The search is for one of 9 crystals of the CsCl type with a mean nearest-neighbour distance of 2.740 Å, give or take 0.030 Å. Each candidate is calculated in turn with r2SCAN+SOC in the unnamed code.

To guide the search, the mean atomic mass of each candidate is listed below:

| candidate | mean atomic mass (u) |
|---|---|
| AlRu | 64 |
| LaZn | 102 |
| RuSi | 65 |
| TaV | 116 |
| GaCo | 64 |
| LiAu | 102 |
| TiRu | 74 |
| LaIn | 127 |
| NbRu | 97 |

The choice is guided by a pattern seen earlier in crystals of the CsCl type. Those whose mean atomic mass is higher mostly have a larger mean nearest-neighbour distance. The search begins with LaZn, giving 3.252 Å. The result is above the target, so we turn to a crystal with a lower mean atomic mass, namely AlRu (64 u), which gives 2.582 Å. The last two results, joined by a straight line, reach the target at a mean atomic mass of about 73 u. Among the remaining crystals, TiRu is nearest with 74 u, giving 2.656 Å. That falls short of the target, which points to a higher mean atomic mass. The choice is NbRu, with a mean atomic mass of 97 u, and it comes out at 2.736 Å. With this result, the search is over: this is the crystal we wanted, found after four runs.